Using VASP with r2SCAN0, the minimum direct gap is calculated for candidates from 13 crystals of two elements, one at a time, until one reaches 3.07 eV within 0.10 eV. Structural relaxation was carried out separately, with PBE, before the present calculations were run. The candidates, with their previously known mean atomic masses, are these:

| candidate | structure | mean atomic mass (u) |
|---|---|---|
| CuBr | wurtzite | 71.7 |
| BP | wurtzite | 20.9 |
| GaP | wurtzite | 50.3 |
| CuF | wurtzite | 41.3 |
| ZnS | P6_3mc | 48.7 |
| V2O5 | Pbam | 26.0 |
| GeO2 | rutile | 34.9 |
| AlP | wurtzite | 29.0 |
| Ta2O5 | Pbam | 63.1 |
| HgS | P6_3mc | 116.3 |
| ScN | P6_3/mmc | 29.5 |
| TiO2 | Pnma | 26.6 |
| SnO2 | Pbcn | 50.2 |

Previous results show a tendency, within crystals of two elements, for a higher mean atomic mass to go with a smaller minimum direct gap. This informs the order in which candidates are examined.

1. Starting with ScN gives a minimum direct gap of 3.33 eV.
2. This is too high, so a crystal with a higher mean atomic mass comes next: GeO2, whose mean atomic mass is 34.9 u. It gives 4.30 eV.
3. GeO2 does not follow the expected trend: its result is further from the target. The mean atomic mass alone is therefore not a reliable guide, and the search carries on. With the value above the target, a candidate with a higher mean atomic mass is needed, and Ta2O5 (63.1 u) gives 5.45 eV.
4. Contrary to expectation, Ta2O5 takes the value further from the target, which shows that the mean atomic mass does not determine everything. The search goes on. With the value above the target, a candidate with a higher mean atomic mass is needed, and HgS (116.3 u) gives 1.17 eV.
5. The result lies below the target. The next choice, CuBr, has a lower mean atomic mass of 71.7 u and gives 3.12 eV.

The result is within tolerance of the target, which identifies this as the crystal sought.